Calculations with PBE in Quantum ESPRESSO 7.5, made one candidate at a time, are used to find which of 10 crystals of space group P6_3mc that contain sulfur reaches a band gap of 1.040 eV, within 0.030 eV. The structures used here come from an earlier relaxation with PBE+D3(BJ), a different method from the one used for the values.

The candidates and their known values of mean atomic mass are these:

| candidate | mean atomic mass (u) |
|---|---|
| ReTeS | 115.29 |
| HfTeS | 112.72 |
| SnS2 | 60.94 |
| WSeS | 98.29 |
| MoTeS | 85.20 |
| SnSeS | 76.58 |
| TaSeS | 97.33 |
| WTeS | 114.50 |
| MoSeS | 68.99 |
| ReSeS | 99.08 |

Among crystals of space group P6_3mc that contain sulfur, a higher mean atomic mass has usually gone together with a smaller band gap. That pattern steers the search.

The first candidate is WSeS, with a band gap of 0.799 eV.

To bring the value up, the next choice has a lower mean atomic mass: SnSeS, at 76.58 u, giving 0.617 eV.

The result for SnSeS moved away from the target, against the rule of thumb, so the mean atomic mass is not all that counts. The search goes on. Since the value is below the target, a crystal with a lower mean atomic mass comes next. SnS2, whose mean atomic mass is 60.94 u, yields 1.028 eV.

That settles it: this is the crystal that meets the target of 1.040 eV.